We want to find the strain along [100] under uniaxial stress at which Cs2AgBiBr6 (P4/mmm) has a mean nearest-neighbour distance of 2.9791 Å, within 0.0005 Å. The runs are done with PET-OMAD-S, using UPET 0.3.1. We should keep in mind that runs can only be made at the following settings: 0, +1.5, +3 and +4.5 %.

The first run, at 0 %, gives 2.9730 Å. The value so far is too low. Since stretching a crystal usually moves its atoms apart, the next setting should lie on the side this indicates, and so we take +1.5 %, which gives 2.9760 Å. A straight line through the last two runs reaches the target at about +3.0 %. The nearest available setting is +3 %, and it gives 2.9794 Å. That meets the tolerance, and we can stop after three runs.